### CoSi2 (fluorite): the pressure needed for a wanted lattice parameter a

Using LAK in VASP, I look for the pressure at which CoSi2 (fluorite) reaches a lattice parameter a of 5.2608 Å, within 0.0060 Å. I can run calculations only at the following settings: 0, 5, 10 and 15 GPa.

Run one, at 15 GPa: 5.2230 Å. The value so far is too low. Since pressure usually shortens the lattice parameters, I moved to 10 GPa, which gives 5.2592 Å. The value is close enough to 5.2608 Å, so I end the search after two runs.